Among 10 crystals that contain indium, we want one whose effective electron mass comes to 0.132 mₑ, within 0.009 mₑ. Calculations run one candidate at a time with rev-vdW-DF2 in VASP. Below is the band gap of each candidate, as found in earlier calculations.

| candidate | band gap (eV) |
|---|---|
| GaInS3 (Cmc2_1) | 1.521 |
| In2SeS (P-6m2) | 0.387 |
| InPb2PO6 (Pmm2) | 1.185 |
| Ga5In3Se6S2 (P3m1) | 0.562 |
| GaInBN3 (Cmcm) | 0.709 |
| Ga3InSe3S (P3m1) | 0.464 |
| In2Ge2O5 (P-3m1) | 0.313 |
| InB2N3 (P6_3/mcm) | 2.320 |
| YGa4InN6 (P3m1) | 0.707 |
| In2SeS (Pnma) | 0.460 |

Among crystals that contain indium, a larger band gap has mostly gone with a larger effective electron mass in earlier results. We use that to guide the choice. The search begins with Ga3InSe3S. Its effective electron mass is 0.106 mₑ. Below the target. Ga5In3Se6S2 has a larger band gap, 0.562 eV, and gives 0.099 mₑ. With Ga5In3Se6S2, the result went the wrong way despite the rule of thumb. The band gap is not the whole story, but we continue. Since the result is too low, the search turns to GaInBN3, whose band gap is larger at 0.709 eV. Its result is 0.232 mₑ. From a straight line through the last two results, the target lies at a band gap of about 0.598 eV. The best match left is YGa4InN6, with 0.707 eV, and it gives 0.135 mₑ. With that, the crystal we were after is found, after four runs.